## Finding the biaxial strain in its plane that gives ZrHfSe4 (single layer) a chosen ionisation energy

The question is which biaxial strain in its plane brings the ionisation energy of ZrHfSe4 (single layer) to 5.850 eV, within 0.010 eV. Calculations with PBE in VASP answer it. The set of possible settings is limited to 0, +1, +2 and +3 %.

The first run, at 0 %, gives 5.591 eV. The first setting lay at the edge of the range. The resulting value was too low. The search could only continue in one direction. It continued with +2 %. The value there is 5.770 eV. A straight line through the last two results points to roughly +2.9 %. The next run uses +3 %, the nearest setting. It yields 5.849 eV. This meets the target of 5.850 eV within the tolerance. The search stops after three runs.